We look for the share of Mg replaced by Be that brings the density of MgGeP2 (I-42d) to 3.41 g/cm³, allowing a tolerance of 0.02 g/cm³. The calculations use r2SCAN in VASP. Since calculations could be done at 0, 25, 50, 75 and 100 % only, the question must be answered among these values.

We begin at 50 % and obtain 3.19 g/cm³. The value is below the target. With only one point we cannot tell the direction, so we try 25 % as well, which gives 3.08 g/cm³. The step was in the wrong direction. Turning back, we try 75 %, which gives 3.29 g/cm³. The last step went the right way but not far enough, so we move on to 100 %. It gives 3.41 g/cm³. This lies within the tolerance, so 3.41 g/cm³ counts as reached after four runs in total.

The complete sequence of runs is set out in the following table.

```
share replaced (%)  density (g/cm³)
50                             3.19
25                             3.08
75                             3.29
100                            3.41
```